To find the biaxial strain in the (001) plane that gives BaSnC2S2N2Cl2 (Pm) a volume per atom of 21.208 Å³ (within 0.010 Å³), I ran a series of PBEsol calculations in VASP 6.6.1. Only the following settings can be run: -1.6, -0.8, 0, +0.8 and +1.6 %.

A first run at 0 % comes out at 21.312 Å³. The value so far is too high. Since stretching a crystal usually gives it more volume, the next setting to try is -1.6 %, which gives 21.211 Å³. That is within tolerance of the target, so the search stops here.